In this example we search among 11 crystals of three elements. The goal is a minimum direct gap of 0.9 eV, within 0.2 eV. We run HSE06 calculations in VASP, one candidate after another. The structures used here were not relaxed with the same method. They were relaxed beforehand with r2SCAN. The table below lists the mean atomic mass of every candidate. These values are already known.

| candidate | structure | mean atomic mass (u) |
|---|---|---|
| ScIn2N3 | Cmc2_1 | 52.77 |
| KNbO3 | R-3 | 36.00 |
| CdTiO3 | I4/mcm | 41.65 |
| ZnCd3O4 | Cmmm | 58.33 |
| CaZn3O4 | R-3m | 37.53 |
| NbGaO4 | C2/m | 37.77 |
| GaIn3As4 | R3m | 89.23 |
| Si7PbC8 | F-43m | 31.24 |
| La2PN | P4/nmm | 80.70 |
| ScAlN2 | Pmmn | 24.99 |
| ZrPdGe | half-Heusler | 90.09 |

Here is a useful pattern from earlier results. Among crystals of three elements, the minimum direct gap is mostly smaller when the mean atomic mass is higher. This guides the search.

First we calculate CdTiO3. The result is 3.3 eV. The result is above what we want. We turn to La2PN, which has a higher mean atomic mass of 80.70 u. Its calculation gives 0.4 eV. The value lies below the target. The next candidate should have a lower mean atomic mass. ZnCd3O4 has 58.33 u, and it gives 0.9 eV. This crystal is the one we wanted. The search ends after three runs.